# Setting the band gap of Al2O3 (R-3c) by means of pressure

The band gap of Al2O3 (R-3c) depends on the pressure. The aim is a value of 6.0 eV, within 0.1 eV. The runs use PBEsol in the unnamed code. Calculations are available only at 0, 3, 6, 9 and 12 GPa.

The search starts at 9 GPa. The result is 6.4 eV. The value so far is above the target. The direction of change is not yet known. A second run at 12 GPa gives 6.6 eV. The straight line through the last two points gives 3.0 GPa. The nearest possible setting is 3 GPa. There the value is 6.2 eV. A straight line through the last two runs reaches the target at about −1.5 GPa. The nearest available setting is 0 GPa. It gives 6.0 eV. The target of 6.0 eV is reached within the tolerance. The search ends after four runs.